This section seeks the biaxial strain in the (10-10) plane at which Mg3Cd3Te5Se (P3m1) attains a minimum direct gap of 1.82 eV, to within 0.02 eV, using PBE0@PBE as implemented in GPAW 26.7.0. Structural relaxation had been performed earlier with r2SCAN, and the resulting crystal structures were used as they were. Calculations are available only at 0, +1.2, +2.4 and +3.6 %, so the answer can be given only in terms of these settings.

At 0 %, the initial run produces 2.12 eV. The opening run used a setting at the limit of the range, and its value turned out to be too high. This left only one side of the range open, so the search moved on to +2.4 %, where the value was 1.91 eV.

A linear estimate based on the last two runs puts the target near +3.4 %. Since the closest setting available is +3.6 %, the run is made there, with a result of 1.81 eV. The run at +3.6 %, with 1.81 eV, meets the target of 1.82 eV, and the search ends after three runs.

Taken together, the runs of this section appear in the following table in chronological order.

```
strain (%)  minimum direct gap (eV)
0                              2.12
2.4                            1.91
3.6                            1.81
```